## Finding a target surface energy among films that contain tin

This part of the data set asks which of 11 films that contain tin has a surface energy of 0.889 J/m², within 0.030 J/m². The surface energy is calculated for one candidate at a time with PET-OMat-S in UPET 0.3.1. The following table collects the mean nearest-neighbour distance of the candidates, as found in earlier calculations.

```
candidate          crystal structure    film  mean nearest-neighbour distance (Å)
Ge2SnTe2Se(010)                   Cm   4.2 Å                               2.7378
AgAuPdSn(100)                 Pmn2_1   9.4 Å                               2.8544
TiSnS4(110)                     Imma   5.0 Å                               2.3593
ZnSnN2(11-20)                  P-6m2   7.3 Å                               2.0696
Ge4SnTe4S(11-20)                 R3m   4.2 Å                               2.7188
NiCuAgSn(110)                  F-43m   8.9 Å                               2.6313
GeSn2Te2Se(11-20)               P3m1   8.7 Å                               2.8148
CdSnTe3(11-20)                   R3m   8.7 Å                               2.8674
CoPdSn2(10-10)                 P-3m1  10.2 Å                               2.5961
Mn3Sn(0001)                 P6_3/mmc   4.3 Å                               2.5625
AuPdSn8(100)                    C222   6.6 Å                               2.7991
```

Among films that contain tin, earlier results suggest that the surface energy mostly falls as the mean nearest-neighbour distance rises. The search uses this to choose the next candidate.

The first candidate is CdSnTe3(11-20), and its surface energy comes out as -0.012 J/m².

Too low, so the next choice is TiSnS4(110), whose mean nearest-neighbour distance is smaller (2.3593 Å). The result is 0.247 J/m².

That is below the target. The next candidate therefore has a smaller mean nearest-neighbour distance: ZnSnN2(11-20), at 2.0696 Å, which gives 0.929 J/m².

The search ends here without a match. Judging by the results so far and by the rule that guided the search, the wanted crystal should have a mean nearest-neighbour distance between 2.0696 Å and 2.3593 Å, but none of the untried candidates lies in that range. The closest result was that of ZnSnN2(11-20), at 0.929 J/m².